# Finding the biaxial strain in the (110) plane that gives MnPd (CsCl type) the wanted volume per atom

We want to find the biaxial strain in the (110) plane that brings the volume per atom of MnPd (CsCl type) to 14.394 Å³, within 0.030 Å³. The volume per atom is calculated with PBEsol, using VASP 6.6.1. Runs are possible at -1.5, 0, +1.5 and +3 % and at no other setting.

The search begins at -1.5 %. The result is 13.955 Å³. With the result too low, the choice of the next setting follows from the fact that stretching a crystal usually gives it more volume. Running 0 % gives 14.184 Å³.

From the last two runs, a linear estimate places the target near +1.4 %. The run at +1.5 %, the nearest available setting, gives 14.403 Å³. That result is close enough to 14.394 Å³, and the search stops.